This section concerns the pressure needed for the volume per atom of NiCu3 (Cmmm) to reach 11.133 Å³, within a tolerance of 0.020 Å³. I ran r2SCAN calculations in VASP 6.6.1 at successive settings. Calculations can be carried out only at the following settings: 0, 1.5, 3, 4.5 and 6 GPa.

I began at 0 GPa and obtained 11.216 Å³. Given that pressure lowers the volume per atom, and that the value so far was too high, the appropriate next setting was 1.5 GPa. At this setting I found 11.123 Å³.

This lies within the tolerance around the target of 11.133 Å³, so I ended the search after two runs. If I interpolate between the runs, I obtain about 1.34 GPa as the setting giving exactly 11.133 Å³.